## Which of the crystals that contain tantalum meets a target density of states near the Fermi level

Calculations with PBE in GPAW search 14 crystals that contain tantalum for a density of states near the Fermi level of 0.227 states/eV per atom, within 0.040 states/eV per atom, one candidate at a time.

The following table reports the mean nearest-neighbour distance of each candidate as known from earlier calculations.

```
candidate,structure,mean nearest-neighbour distance (Å)
Ta3B2,P4/mbm,2.25
HfTi2TaN4,P2/m,2.17
TaNbMo,I4mm,2.78
Ta2NbN3,P-6m2,2.23
HfTaC,P3m1,2.23
HfTaC2,P4/mmm,2.27
TiTaRu4,F-43m,2.68
LaCeTa2Te2,P4mm,3.03
TaSi4C5,P3m1,1.92
TaMoC2,P4/mmm,2.21
TaNb3N4,Pmm2,2.22
TaAl,Cmmm,2.83
ZrTa3Si4,Pm,2.53
Ta2Cu,P4/mmm,2.61
```

Earlier results for crystals that contain tantalum show that those with a larger mean nearest-neighbour distance mostly have a higher density of states near the Fermi level, and this guides the choice of the next candidate. The first candidate is Ta2Cu, and its density of states near the Fermi level is 0.628 states/eV per atom. The value lies above the target, and Ta3B2, with a smaller mean nearest-neighbour distance of 2.25 Å, comes next. The calculation yields 0.282 states/eV per atom. To bring the result down, the next candidate is TaMoC2, whose mean nearest-neighbour distance of 2.21 Å is smaller. It gives 0.470 states/eV per atom. The calculation for TaMoC2 departs from the target instead of approaching it. Other factors besides the mean nearest-neighbour distance clearly play a part, and the search proceeds. To bring the result down, the next candidate is TaSi4C5, whose mean nearest-neighbour distance of 1.92 Å is smaller. It gives 0.264 states/eV per atom. The search ends with TaSi4C5, whose value of 0.264 states/eV per atom meets the target after four runs.